Which biaxial strain in the (0001) plane gives ZnSe (wurtzite) the wanted minimum direct gap

We searched for the biaxial strain in the (0001) plane that gave ZnSe (wurtzite) a minimum direct gap of 1.982 eV, within 0.009 eV. The calculations used GLLB-SC in GPAW 26.7.0. The geometries came from an earlier relaxation with PBE. Runs were possible only at -1, 0, +1 and +2 %.

At -1 %, the first run gave 2.151 eV.

The first run had used the setting at one end of the range. Its result was too high. Only settings on one side were left. The next was +1 %. It gave 2.107 eV.

That moved toward the target, but too little. We went further, to +2 %. It gave 1.976 eV.

This lay within the tolerance of the target, so we stopped.